For Ti3Te4 (C2/m), the in-plane stress is to be brought to -1.0 GPa, within 0.1 GPa, by choice of biaxial strain in the (001) plane. Each run is a calculation with PET-OMat-S in UPET 0.3.1. Runs can be carried out at -1, -0.5, +0.5 and +1 % and at no other setting.

The first run, at -0.5 %, gives -0.5 GPa. With the value too high, the next setting is chosen on the side indicated by physics: more stretching needs more tensile stress. This gives -1 %, with the result -1.0 GPa. This meets the target -1.0 GPa within the tolerance. The search ends, having taken two runs.